Using PBEsol in GPAW 26.7.0, we search for the strain along [11-20] under uniaxial stress that brings the volume per atom of ZnCdTe2 (P3m1) to 30.788 Å³, accepting any result within 0.020 Å³. The setup allows runs at -1.5, -0.75, 0, +0.75 and +1.5 % only, and nothing in between.

The first run, at −1.5 %, gives 30.559 Å³. Our current value was too low. Physics helps here: stretching a crystal usually gives it more volume. That fixes the side of the next setting, −0.75 %, and the run there gave 30.655 Å³. The last two runs define a straight line that crosses the target at about +0.29 %. At 0 %, the closest setting we can use, the result is 30.747 Å³.

The change went the right way but fell short. Moving on to +1.5 % gives 30.919 Å³. Since the results at 0 % and +1.5 % bracket the target, we chose +0.75 %, which lies between them, and obtained 30.835 Å³. We stopped here with no setting inside the tolerance. The results for 0 % and +0.75 %, two neighbouring settings, lie on either side of 30.788 Å³. The closest is 0 % with 30.747 Å³, and a straight line between the two points reaches the target near +0.35 %.